# Candidates among crystals of space group Pmmm that contain platinum with a prescribed net spin moment per atom

Which of 11 crystals of space group Pmmm that contain platinum has a net spin moment per atom of 1.227 μB, within 0.030 μB? Candidates were calculated one after another with PBEsol in Quantum ESPRESSO 7.5.

For each candidate, the table below lists the density of states near the Fermi level from earlier calculations.

| candidate | DOS within 0.2 eV of the Fermi level (states/eV per atom) |
|---|---|
| Mn2Ni3Pt3 | 0.95 |
| AlCoNiPt | 1.01 |
| AlCo2Pt | 1.17 |
| MnFeNi5Pt | 0.71 |
| Fe2Ni2PdPt3 | 0.82 |
| CoNiPdPt | 1.38 |
| Co2CuPt | 1.07 |
| Mn2PdPt | 0.45 |
| NiPtRhRu | 1.66 |
| Fe2Ni4PdPt | 0.76 |
| Fe2Ni3Pt3 | 0.83 |

Guided by earlier results for crystals of space group Pmmm that contain platinum, candidates were chosen on the basis that a higher density of states near the Fermi level mostly goes with a smaller net spin moment per atom among them.

We began with Fe2Ni4PdPt, whose net spin moment per atom comes out as 1.182 μB. The result falls short of the target. Moving to a lower density of states near the Fermi level, we calculated MnFeNi5Pt (0.71 states/eV per atom) and obtained 1.215 μB. With this result within the tolerance, the crystal meets the target of 1.227 μB, and no further candidates were examined.